Searching crystals of three elements for a target Fermi velocity

The question is which of 11 crystals of three elements has a Fermi velocity of 2.3 ×10⁵ m/s, within 0.3 ×10⁵ m/s. We calculate the Fermi velocity for one candidate at a time, with PBEsol in Quantum ESPRESSO. The calculations used structures that had first been relaxed with LDA. For every candidate, the mean atomic mass is known beforehand. It is given in the following table.

```
candidate,structure,mean atomic mass (u)
Ti2SeS,Pmm2,52
Fe2CoNi,P4/mmm,57
RuWN2,Pmm2,78
TiMoN2,P-3m1,43
HfMoN2,P-3m1,76
AgAuSn2,P-3m1,136
WMoN2,Pmm2,77
NbWB2,Amm2,75
ZnCoO2,P3m1,39
Al2NiRu,P4/mmm,53
InAuSn2,P-3m1,137
```

Earlier results for crystals of three elements show that those with a higher mean atomic mass mostly have a higher Fermi velocity. This guides the choice of the next candidate.

We start with NbWB2 and obtain a Fermi velocity of 6.0 ×10⁵ m/s. The value exceeds the target. A candidate with a lower mean atomic mass is ZnCoO2 (39 u), and its result is 1.0 ×10⁵ m/s. Linear estimate from the last two points: a mean atomic mass of about 48 u. The closest remaining candidate is Ti2SeS, at 52 u, and it yields 2.3 ×10⁵ m/s. That meets the target of 2.3 ×10⁵ m/s, so the search stops with this crystal.